### Tuning the mean nearest-neighbour distance of YZrHf2 (P-6m2) by pressure

Runs with PBEsol in GPAW search for the pressure that brings the mean nearest-neighbour distance of YZrHf2 (P-6m2) to 3.121 Å, within 0.001 Å. At 0, 0.5, 1 and 1.5 GPa a run is possible, and at no other setting.

The first run, at 0 GPa, gives 3.131 Å. Because pressure usually brings the atoms closer together, a value that is too high calls for a move toward 0.5 GPa. There the result is 3.126 Å.

The last two results, joined by a straight line, point to about 1.00 GPa. At 1 GPa, the closest setting, the value is 3.121 Å. This lies within the tolerance. Done in three runs.